For 8 crystals of two elements, the minimum direct gap is calculated successively with AM05 in Elk until one is found with a value of 1.1 eV, within 0.1 eV. The atomic positions and cell shapes were taken from earlier relaxations carried out with LDA. The following table lists the candidates together with their mean atomic mass, which is already known.

```
candidate,structure,mean atomic mass (u)
Na2Se,antifluorite,41.65
CdTe,wurtzite,120.00
WO3,ReO3 type,57.96
AlSb,wurtzite,74.37
SiGe,zinc blende,50.36
CdSe,wurtzite,95.69
CdS,wurtzite,72.23
Li2Se,antifluorite,30.95
```

Earlier results for crystals of two elements show that those with a higher mean atomic mass mostly have a smaller minimum direct gap, and this tendency guides the choice of candidates.

The search begins with Li2Se, for which the calculation gives 3.7 eV. Since the value exceeds the target, the search turns to a crystal with a higher mean atomic mass, namely CdTe (120.00 u). The result is 0.9 eV. Because this value is below the target, the next calculation concerns CdSe, whose mean atomic mass is lower, at 95.69 u. It returns 0.7 eV. For CdSe, the result moved away from the target in spite of the rule of thumb. Evidently the mean atomic mass is not all that matters, and further candidates are considered. As the result is too low, AlSb is chosen next, its mean atomic mass of 74.37 u being lower. It produces 1.0 eV. The value lies within the tolerance of the target, and the crystal sought has been identified after four runs.